Searching crystals with the zinc-blende structure for a target band gap

Which of 9 crystals with the zinc-blende structure has a band gap of 1.4 eV, within 0.2 eV? Candidates are calculated one at a time with r2SCAN in GPAW. Relaxation of the structures was done separately, with PBE, ahead of these runs. Below, each candidate with its mean atomic mass, which is known beforehand.

| candidate | mean atomic mass (u) |
|---|---|
| AgSe | 93.42 |
| GaBi | 139.35 |
| AgS | 69.97 |
| BeS | 20.54 |
| ZnTe | 96.49 |
| SiC | 20.05 |
| AlN | 20.49 |
| BeO | 12.51 |
| HfN | 96.25 |

For crystals with the zinc-blende structure, past results show a higher mean atomic mass usually together with a smaller band gap. Candidates are picked accordingly.

1. A first calculation on BeO returns 7.7 eV.
2. The result lies above the target, so the search moves to a higher mean atomic mass. GaBi, at 139.35 u, gives 0.0 eV.
3. Since this falls short, a candidate with a lower mean atomic mass is chosen: ZnTe (96.49 u), which returns 1.7 eV.

The search ends here with no match after three runs. Going by the results so far and the rule that guided the search, the wanted crystal should have a mean atomic mass between 96.49 u and 139.35 u, but none of the untried candidates falls in that range. The closest result was for ZnTe, at 1.7 eV.